The biaxial strain in the (0001) plane at which the volume per atom of Ru4Ge3Sn (R3) reaches 15.74 Å³, within 0.02 Å³, is sought by calculations with PBE in VASP 6.6.1. Runs are restricted to 0, +0.8, +1.6 and +2.4 %.

At 0 %, a value of 15.42 Å³ is obtained in the first run. Because stretching a crystal usually gives it more volume, and the value so far is too low, the search was moved to +0.8 %. A value of 15.58 Å³ was found. The last two runs, joined by a straight line, point to about +1.60 %. The nearest setting that can be used is +1.6 %, where 15.74 Å³ is found. The target of 15.74 Å³ is thereby met within the tolerance. No further runs are needed.